**Finding the biaxial strain in the (0001) plane that gives Ce2SO2 (P-3m1) the wanted mean nearest-neighbour distance**

We look for the biaxial strain in the (0001) plane that gives Ce2SO2 (P-3m1) a mean nearest-neighbour distance of 2.446 Å, within 0.002 Å, using PBEsol calculations in VASP 6.6.1. The settings that can be run are 0, +1, +2 and +3 %, and nothing in between.

At 0 %, the first run gives 2.452 Å.

Since the starting setting was an extreme one and its result came out too high, the search can only move in one direction. Trying +1 % gives 2.445 Å. That is close enough to 2.446 Å to lie within the tolerance, so the search stops after two runs.